**Solution: choosing among crystals of space group Pmmm that contain oxygen by minimum direct gap**

Using LAK in VASP, we calculate the minimum direct gap of 10 crystals of space group Pmmm that contain oxygen one by one until we find a minimum direct gap of 2.852 eV within 0.050 eV. Before the calculations, all structures were relaxed with a different method, r2SCAN.

As a guide we use the mean atomic mass, known for all candidates and listed below.

| candidate | mean atomic mass (u) |
|---|---|
| Zr3SiO8 | 35.8 |
| BaSrHfTiO6 | 54.7 |
| ZrHf3O8 | 62.9 |
| Hf2SiSnO8 | 52.6 |
| BaSrTiSnO6 | 48.8 |
| BaSrZrTiO6 | 46.0 |
| HfTi3O8 | 37.5 |
| HfSn3O8 | 55.2 |
| Zr2SiSnO8 | 38.1 |
| SiGe2SnO8 | 35.0 |

Earlier results for crystals of space group Pmmm that contain oxygen show that those with a higher mean atomic mass mostly have a larger minimum direct gap. We use this to decide which candidate to try next.

For BaSrHfTiO6, the first crystal we calculate, the minimum direct gap is 3.084 eV.

The value exceeds the target. Next is Hf2SiSnO8, with a lower mean atomic mass, namely 52.6 u. The calculation gives 2.881 eV.

The search ends here, since this is the crystal we wanted.